At what pressure does SrO (rock salt) arrive at a band gap of 3.162 eV, give or take 0.006 eV? The search below answers this with PBEsol calculations in Quantum ESPRESSO. Runs are available at 0, 3, 6, 9 and 12 GPa and at no other settings.

The first run, at 9 GPa, gives 3.134 eV.

This result is below the target, and one run alone cannot show which way the setting should move, so the next run is made at 12 GPa, giving 3.086 eV.

A linear estimate from the last two runs points to roughly 7.2 GPa, so the next run uses the nearest available setting, 6 GPa, and yields 3.159 eV.

That falls inside the tolerance, which brings the search to a close.